Calculations with PET-OMat-S in UPET, made for one candidate at a time, are to find which of 9 crystals of space group C222 has a bulk modulus of 146.6 GPa, within 5.0 GPa. For each candidate the volume per atom is already known from earlier work of this kind and appears in the table that follows.

| candidate | volume per atom (Å³) |
|---|---|
| NiAuSn8 | 24.98 |
| NiCuSn8 | 24.14 |
| Si2Ge3Sn | 24.32 |
| NiAgSn8 | 25.11 |
| Ti2VMoSi8 | 13.64 |
| Na4AuPd3Pb4 | 23.52 |
| Ti2TaNbSi8 | 14.48 |
| AlGaIn4As2P4 | 25.39 |
| Ta2NbSi2Ge4 | 15.88 |

The choice of candidates rests on earlier results for crystals of space group C222: in these, a larger volume per atom usually comes with a lower bulk modulus.

1. For Ti2VMoSi8, the first candidate, the calculated bulk modulus is 166.2 GPa.
2. Too high a result calls for a larger volume per atom. The choice falls on Ta2NbSi2Ge4, whose volume per atom is 15.88 Å³, and it gives 160.0 GPa.
3. To bring the value down, a crystal with a larger volume per atom is needed. Na4AuPd3Pb4, with 23.52 Å³, gives 42.8 GPa.

Across three runs, the search narrowed the volume per atom of the wanted crystal to the interval from 15.88 Å³ to 23.52 Å³, as the results and the guiding rule require. The candidate list holds no untried crystal in that interval, and the search ends without a result. The closest value obtained was that of Ta2NbSi2Ge4, 160.0 GPa.